We search for the pressure at which the c-axis lattice thermal conductivity at 300 K of BP (wurtzite) equals 371.6 W/(m K) within 4.0 W/(m K), using PBEsol in ABINIT. Runs can only be done at 0, 1.5, 3 and 6 GPa. Nothing in between is available.

A first run at 6 GPa gives a value of 453.9 W/(m K).

With the first run at an extreme setting giving too high a value, there was only one way to go, and 1.5 GPa was run next, giving 395.9 W/(m K).

The linear estimate from the last two runs puts the target near -0.4 GPa. We run at 0 GPa, the closest setting, and obtain 374.4 W/(m K).

This lies within the tolerance, and the search ends.

All runs from this section appear below in the order of calculation.

```
pressure (GPa)  c-axis lattice thermal conductivity at 300 K (W/(m K))
6                                                                453.9
1.5                                                              395.9
0                                                                374.4
```